# Tuning the lattice parameter a of Ga3InSe3S (P3m1) by pressure

The question addressed is which pressure gives Ga3InSe3S (P3m1) a lattice parameter a of 3.74 Å to within 0.01 Å. The answer comes from a series of r2SCAN+D3(BJ) calculations in GPAW. No runs can be made between the listed settings, which are 0, 1.5, 3, 4.5 and 6 GPa.

The first run, at 0 GPa, gives 3.77 Å. The value obtained so far is too high. Because pressure usually shortens the lattice parameters, the search moves to 3 GPa, which gives 3.71 Å.

A linear estimate based on the last two runs gives about 1.5 GPa, and the run at the nearest available setting, 1.5 GPa, results in 3.74 Å. The value is close enough to the target, and the workflow ends the search at this point.